What pressure brings the minimum optical phonon frequency of PbClF (P4/nmm) to 51.42 cm⁻¹? We accept anything within 0.60 cm⁻¹ and find it with PBEsol calculations in VASP 6.6.1. The settings we can run are 0, 2, 4 and 6 GPa, and those are the only ones available to us.

The first run is at 0 GPa, and it gives 46.25 cm⁻¹. Since the first run sat at one end of the range and its value was already too low, there is only one direction left to go. So we move to 2 GPa, which gives 51.59 cm⁻¹. That is within the tolerance, and the search stops after two runs. For the record, an interpolation between runs puts exactly 51.42 cm⁻¹ at roughly 1.94 GPa.